Our aim is a Fermi velocity of 2.226 ×10⁵ m/s for ZnCuO2 (P3m1), within 0.004 ×10⁵ m/s, by choosing the strain along [1-100] under uniaxial stress. We find the right setting through r2SCAN+rVV10 calculations done with VASP. We take the crystal structures as relaxed earlier with r2SCAN. Only the following settings can be computed: -2, -1, 0, +1 and +2 %.

A first run at +1 % gives a value of 2.180 ×10⁵ m/s.
That lies below the target. To see which direction helps, we add a run at +2 %, and obtain 2.132 ×10⁵ m/s.
A straight line through the last two runs reaches the target at about 0.0 %. The nearest setting available is 0 %, which gives 2.211 ×10⁵ m/s.
We moved in the right direction but did not go far enough. The next run is at -1 %, further on, and gives 2.228 ×10⁵ m/s.
That lies close enough to the target of 2.226 ×10⁵ m/s, and the search is complete after four runs.
If we interpolate between the runs, the value 2.226 ×10⁵ m/s itself lies at about -0.88 %.